Search among 10 crystals of space group R3m for one with a band gap of 0.4 eV, with a tolerance of 0.1 eV. The band gap of each candidate is calculated in turn, with AM05 in Quantum ESPRESSO 7.5. Structures were relaxed beforehand with PBEsol. Already available for every candidate is the mean atomic mass, listed here.

```
candidate   mean atomic mass (u)
CoCuPt2                   128.16
GaAlSb2                    85.06
AlGa4P5                    46.07
Hg5Se2S3                  125.71
MgZn3Se2S2                 55.31
InGaZnO4                   44.85
GaInP2                     61.62
CuBiSe2                   107.62
ScAl2GaN4                  28.08
AlGa3P4                    45.01
```

Within crystals of space group R3m, earlier results mostly pair a higher mean atomic mass with a smaller band gap. The selection follows this.

First candidate: CoCuPt2, with a band gap of 0.0 eV.

The result lies below the target, so the search moves to a lower mean atomic mass. Hg5Se2S3, at 125.71 u, gives 0.0 eV.

With the value too low, GaAlSb2 comes next for its lower mean atomic mass of 85.06 u, and it gives 0.3 eV.

This is the crystal we were looking for, so the search stops here.